## Search for a target transverse speed of sound among crystals of two elements

The search looks among 9 crystals of two elements for one with a transverse speed of sound of 2.0 km/s, within 0.1 km/s. Candidates are calculated one by one with PET-OMat-S in UPET. For each candidate, the volume per atom is known from earlier calculations:

<table>
<tr><th>candidate</th><th>volume per atom (Å³)</th></tr>
<tr><td>Al3Co (R-3m)</td><td>14.4</td></tr>
<tr><td>CoCu2 (C2/m)</td><td>11.5</td></tr>
<tr><td>OsO3 (ReO3 type)</td><td>13.4</td></tr>
<tr><td>Rh2Ru5 (C2/m)</td><td>13.9</td></tr>
<tr><td>LaS (rock salt)</td><td>25.4</td></tr>
<tr><td>In2Ni (P4/mmm)</td><td>20.2</td></tr>
<tr><td>NbW4 (Fmmm)</td><td>16.5</td></tr>
<tr><td>Nb7Ru (I4/mmm)</td><td>17.7</td></tr>
<tr><td>NbSi2 (P6_422)</td><td>14.8</td></tr>
</table>

Earlier data on crystals of two elements show that the transverse speed of sound is mostly lower where the volume per atom is larger. This holds for crystals of two elements and directs the search.

The search starts with Al3Co, which gives 3.6 km/s. Too high, so the search moves to a larger volume per atom. In2Ni, with 20.2 Å³, gives 2.0 km/s. This crystal meets the target of 2.0 km/s, so the search stops here.